The question here is at which biaxial strain in the (001) plane the minimum direct gap of LuScSi2O7 (C2) reaches 4.85 eV, within 0.02 eV. We'll answer it with vdW-DF-cx calculations in SIESTA. The geometries come from an earlier relaxation with PBEsol. The runs are limited to -3, -1.5, 0, +1.5 and +3 %, with nothing in between.

The first run, at -1.5 %, gives 4.91 eV. We're over the target. To see which way things go, we try -3 %, and that gives 4.92 eV.

The last change went the wrong way. On the other side, at 0 %, we get 4.85 eV. That lands inside the tolerance around the target of 4.85 eV, so we stop.